Reaching a chosen density in Sc3InN4 (R-3m) by adjusting pressure

At which pressure does the density of Sc3InN4 (R-3m) reach 5.787 g/cm³, within 0.020 g/cm³? To answer this, calculations with PET-OMAD-S in UPET are run at several settings. For this question we are restricted to runs at 0, 5, 10, 15 and 20 GPa.

The search opens with a run at 0 GPa, and the result is 5.520 g/cm³.

The result up to this point is too low. It is known that pressure raises the density, so the setting has to be shifted accordingly, and with 10 GPa the calculation gives 5.785 g/cm³.

Since this is within the tolerance, no further runs are needed, and the search ends after two runs.